Calculations with MACE-MPA-0, performed in MACE 0.3.16 for one candidate at a time, are used to find which of 12 crystals with the rutile structure has a lattice parameter a of 5.3319 Å to within 0.0400 Å.

The following table gives the known mean atomic mass for every candidate.

```
candidate	mean atomic mass (u)
IrS2	85
PbO2	80
IrO2	75
CuO2	32
GeO2	35
RuO2	44
OsSe2	116
TaO2	71
SnO2	50
CdF2	50
SiO2	20
RhO2	45
```

Earlier results for crystals with the rutile structure show that those with a higher mean atomic mass mostly have a larger lattice parameter a. This guides the choice of candidates.

1. OsSe2 is calculated first. Its lattice parameter a is 5.6541 Å.
2. Since the result is too high, the search moves to a lower mean atomic mass. The candidate IrS2, whose mean atomic mass is 85 u, gives 5.3214 Å.

This crystal therefore meets the target of 5.3319 Å, and the search concludes after two runs.